We searched among 15 crystals of space group P4mm for one with a net spin moment per atom of 1.153 μB, within 0.060 μB, calculating the net spin moment per atom with PBE in Quantum ESPRESSO for one candidate at a time. The table below lists the density of states near the Fermi level of each candidate, as known from earlier calculations.

| candidate | DOS within 0.2 eV of the Fermi level (states/eV per atom) |
|---|---|
| Al3CoNiIr | 0.393 |
| FeCo3Ni3Pt | 1.009 |
| Ga2Fe3Co3Ni2 | 0.739 |
| TiVMnCo | 0.864 |
| Fe2Ni3Ag3 | 1.161 |
| AlCoNiPt | 1.018 |
| FeCo2Pd | 0.861 |
| Mn2PdPt | 1.180 |
| Fe4CoNi2Pt | 1.113 |
| Al2CuPtRu2 | 0.587 |
| VBiO3 | 0.404 |
| Al2AgPtRu2 | 0.478 |
| FeCo2Ni4Pt | 0.977 |
| TaFeNiPt | 0.950 |
| Cd2Co3Ni3C2 | 0.748 |

The choice of candidates was guided by earlier results for crystals of space group P4mm, in which a higher density of states near the Fermi level mostly goes together with a larger net spin moment per atom. The first candidate, Al2CuPtRu2, gives a net spin moment per atom of 0.245 μB. As the value lies below the target, the search continued with FeCo2Ni4Pt, which has a higher density of states near the Fermi level of 0.977 states/eV per atom and gives 1.166 μB. This candidate is accordingly the crystal in question, which brought the search to an end.